Transverse strain of Si4GeSnN8 (Pm) as a function of strain along [001] under uniaxial stress

For Si4GeSnN8 (Pm), the transverse strain is to be brought to 0.4 %, within 0.1 %, by choice of strain along [001] under uniaxial stress. Each run is a calculation with PBEsol in Quantum ESPRESSO 7.5. Runs can be carried out at -3, -1.5, +1.5 and +3 % and at no other setting.

The search begins at −3 %, where the value is 0.8 %. The value so far is too high. Since a crystal that is stretched in one direction usually shrinks across it, the next run uses +1.5 %. It gives −0.4 %. A line through the last two points meets the target at about −1.5 %. The run at −1.5 %, the nearest setting, yields 0.4 %. This meets the target 0.4 % within the tolerance. The search ends, having taken three runs.

All runs are summarised below, in the order of execution.

```
strain (%)  transverse strain (%)
−3                            0.8
1.5                          −0.4
−1.5                          0.4
```